The biaxial strain in the (100) plane is varied until the mean nearest-neighbour distance of Ta2NbVO10 (Pm) equals 1.8313 Å to within 0.0020 Å. Each run is a calculation with PBE in VASP. The set of admissible settings is restricted to -1, 0, +1 and +2 %.

An initial calculation at 0 % yields 1.8420 Å.

With the value too high, the relation that stretching a crystal usually moves its atoms apart determines the side on which to continue. The run at -1 % returns 1.8307 Å. The result matches the target within the tolerance, and the workflow stops after two runs.